Selecting from tantalum-doped crystals by maximum gap near the Fermi level

Sought: a crystal among 10 tantalum-doped crystals with a maximum gap near the Fermi level of 1.7 eV, to within 0.2 eV. Calculations use HSE06 in the unnamed code, one candidate after another.

Earlier calculations supply the change in volume per atom for all candidates, which are listed here.

```
candidate  crystal structure                      defect  change in volume (%)
GeO2                P4_2/mnm  Ta-doped, cell of 48 atoms                  2.45
MgMoO4                  C2/m  Ta-doped, cell of 24 atoms                  1.09
InP                 wurtzite  Ta-doped, cell of 36 atoms                 −0.37
Cu2ZnSnS4                I-4  Ta-doped, cell of 32 atoms                 −0.62
CdGeP2                 I-42d  Ta-doped, cell of 32 atoms                  0.99
LaVO4                 P2_1/c  Ta-doped, cell of 24 atoms                  1.88
Ca2Sn3O8                C2/m  Ta-doped, cell of 26 atoms                  1.01
SnO2                P4_2/mnm  Ta-doped, cell of 24 atoms                  1.12
LiNbO3                   R-3  Ta-doped, cell of 40 atoms                  0.14
BiFeO3                   R3c  Ta-doped, cell of 40 atoms                 −0.20
```

Among tantalum-doped crystals, a larger change in volume per atom mostly goes with a larger maximum gap near the Fermi level, according to earlier results. The choice of candidate follows this.

The first calculation, for Ta-doped SnO2, gives 3.0 eV. That lies above the target. Choosing a smaller change in volume per atom leads to Ta-doped LiNbO3, at 0.14 %, which gives 5.6 eV. Ta-doped LiNbO3 goes the wrong way, which shows that change in volume per atom is not all that matters. The search continues from here. Since the value is too high, Ta-doped Cu2ZnSnS4 follows, with its smaller change in volume per atom of −0.62 %. The result is 1.0 eV. By a straight line through the last two results, the target lies at a change in volume per atom of roughly −0.50 %. Next is Ta-doped InP (−0.37 %), with a result of 0.7 eV. Contrary to the rule of thumb, Ta-doped InP lands further from the target. Change in volume per atom alone does not decide the outcome, and the search continues. Since the value is too low, Ta-doped BiFeO3 follows, with its larger change in volume per atom of −0.20 %. The result is 1.7 eV. This crystal is the one that was looked for, so the search ends here.